Target: a shear modulus of 157.82 GPa ± 4.00 GPa for YB2 (P6/mmm). The setting varied is share of Y replaced by Zr, and each run is a PBEsol calculation in VASP. The available settings are limited to 0, 25, 50, 75 and 100 %.

A first calculation at 75 % returns 224.83 GPa. As the result exceeds the target and one run cannot indicate the way to go, a further calculation is done at 100 %, with a result of 242.06 GPa.

That moved away from the target. Going the other way, to 25 %, yields 176.18 GPa. From a linear estimate the target should lie at roughly 4 %. The run is made at 0 %, the closest available setting, and returns 160.28 GPa. The value is accepted, being within the tolerance, and the search ends.